Here the question is at what strain along [001] under uniaxial stress the mean nearest-neighbour distance of Ag6AuPd (P4/mmm) comes to 2.909 Å within 0.001 Å, and it is answered by SevenNet-0 calculations run in SevenNet. Only the settings -3, -2, -1 and 0 % were accessible in the calculations.

Starting at 0 %, the calculation yields 2.913 Å.

So far the result is too high, and stretching a crystal usually moves its atoms apart. The search therefore moves to −1 %, where the value is 2.909 Å. With this value inside the tolerance, the search is complete.